### Finding the right thickness of a film with (110) faces for a chosen ionisation energy in RbH (rock salt)

We look for the thickness of a film with (110) faces that gives RbH (rock salt) an ionisation energy of 3.311 eV, within 0.002 eV. Each run is an r2SCAN+rVV10 calculation in VASP 6.6.1. A separate method, PBEsol, was used earlier to relax the crystal structures. Runs were possible at a fixed set of settings only. These were 6.3, 8.4, 10.5 and 12.6 Å.

We start at 6.3 Å. The result is 3.231 eV. A value that is too low at an end of the range leaves just one direction to go. So the search moves to 10.5 Å. This run gives 3.315 eV. Since 6.3 Å and 10.5 Å fall on either side of the target, 8.4 Å comes next. It yields 3.311 eV. That is within the tolerance, and the search ends.